Which of 14 crystals that contain lead has a minimum direct gap of 1.58 eV, within 0.10 eV? The minimum direct gap is calculated for one candidate at a time with HSE06 in VASP. The crystal structures had been relaxed with PBEsol before these calculations. The table lists the known mean atomic mass of every candidate.

| candidate | structure | mean atomic mass (u) |
|---|---|---|
| HfTi2Pb3O9 | Pmm2 | 69.3 |
| PbSb2O6 | P-31m | 60.7 |
| ZrHfPb2O6 | P4/mmm | 78.0 |
| ZnPbTeSe | R3m | 119.8 |
| HgPbSeS | Pmm2 | 129.7 |
| TiSnPb2S6 | Amm2 | 77.3 |
| Ta2Sn2Pb4O13 | Imm2 | 77.9 |
| Hg2PbSeS2 | I-4m2 | 125.2 |
| SnPbTe2 | R-3m | 145.3 |
| Cd2PbSe3 | I-4m2 | 111.5 |
| BaSrHfPbO6 | F-43m | 70.7 |
| NbPb2SbO6 | Pmm2 | 72.5 |
| BaZr2PbO6 | Amm2 | 62.3 |
| PbClF | P4/nmm | 87.2 |

Among crystals that contain lead, a higher mean atomic mass has mostly gone with a smaller minimum direct gap in earlier results, and the search uses this.

The first candidate is PbClF, with a minimum direct gap of 4.64 eV.

The result lies above the target. A crystal with a higher mean atomic mass comes next, HgPbSeS (129.7 u), and gives 1.58 eV.

That matches the target of 1.58 eV, and the search among the crystals stops here.